Setting the mean nearest-neighbour distance of Sr2HfTiO6 (P4/mmm) by adjusting the biaxial strain in the (001) plane

This page records a search for the biaxial strain in the (001) plane at which the mean nearest-neighbour distance of Sr2HfTiO6 (P4/mmm) comes to 2.1527 Å, with a tolerance of 0.0020 Å. All runs use PBEsol in VASP. We can run calculations at -1.5, 0, +1.5 and +3 % and at no other settings.

At 0 %, the first value obtained is 2.1373 Å.

The current value is too low. It is known that stretching a crystal usually moves its atoms apart, so +1.5 % is the sensible next step. The run at +1.5 % gives 2.1533 Å. That is close enough to the target of 2.1527 Å, and the search stops after two runs.